We looked for a crystal with a band gap of 1.36 eV, give or take 0.20 eV, among 9 crystals that contain barium. Candidates were calculated one by one with HSEsol in VASP 6.6.1. For the structures, we relied on a prior relaxation with r2SCAN.

The table below gives the known mean atomic mass of each candidate.

| candidate | mean atomic mass (u) |
|---|---|
| BaTiPb2O6 (P4mm) | 69.6 |
| BaCaHf2O6 (P4/mmm) | 63.0 |
| Ba3ZrTi2O9 (Pmm2) | 49.5 |
| BaNaHfBiO6 (P4/nmm) | 64.4 |
| BaIr2B2 (I4/mmm) | 108.7 |
| Ba2TaInO6 (Fm-3m) | 66.6 |
| BaSe (rock salt) | 108.2 |
| BaAg2SnS4 (I222) | 75.0 |
| BaTe (rock salt) | 132.5 |

Among crystals that contain barium, a higher mean atomic mass has mostly gone with a smaller band gap in earlier results, and the search uses that as a guide. The first candidate is BaNaHfBiO6, with a band gap of 3.02 eV. That is too high, so next comes a crystal with a higher mean atomic mass: BaAg2SnS4, at 75.0 u. It gives 1.33 eV. This crystal is the one we were after, and the search ends.